For NbGe2 (P6_222), I want to know at which share of Nb replaced by Ta the lattice parameter c equals 6.7511 Å to within 0.0010 Å. I run GPAW 26.7.0 with r2SCAN at a series of settings to find out. For this question I am limited to the settings 0, 33.3, 66.7 and 100 %, and I cannot place runs between them.

My first calculation was at 100 %. The result is 6.7437 Å. First run: extreme setting, value too low. Remaining settings lie on one side. Run at 33.3 % gives 6.7587 Å. On a linear estimate through the last two runs, the target lies at about 67 %. I used 66.7 %, the nearest available, and obtained 6.7514 Å. This meets the target within the tolerance, so I concluded the search after three runs.